**Searching crystals of space group P-3m1 that contain selenium for a given mean nearest-neighbour distance**

Here 9 crystals of space group P-3m1 that contain selenium are searched for a mean nearest-neighbour distance of 2.97 Å, within 0.01 Å. PBE runs in GPAW take them one after another. The mean atomic mass is already known for every candidate:

| candidate | mean atomic mass (u) |
|---|---|
| Hg3TeSe2 | 147.89 |
| ZnPb2Se3 | 119.45 |
| Fe5CoSe6 | 67.67 |
| GeSn2Se3 | 91.16 |
| Mg3TeSe2 | 59.74 |
| Mg2PbSe3 | 82.12 |
| HgPb2Se3 | 141.98 |
| Mg2CdSe3 | 66.32 |
| CdPb2Se3 | 127.29 |

For crystals of space group P-3m1 that contain selenium, a higher mean atomic mass has mostly come with a larger mean nearest-neighbour distance in earlier results, and the choice uses this. First up: Mg2CdSe3. Result: 2.78 Å. Too low. A crystal with a higher mean atomic mass comes next: ZnPb2Se3, at 119.45 u. It gives 2.91 Å. A straight line through the last two results puts the target at a mean atomic mass of about 143.97 u. Closest among those left is HgPb2Se3 (141.98 u), which gives 3.01 Å. Joining the last two results by a straight line points to a mean atomic mass of roughly 132.97 u. CdPb2Se3 lies nearest with 127.29 u and yields 2.99 Å. The search ends without a match. Judging by the results so far and the rule behind the search, the wanted crystal should have a mean atomic mass between 119.45 u and 127.29 u. None of the untried candidates falls in that range. The closest result was that of CdPb2Se3, at 2.99 Å.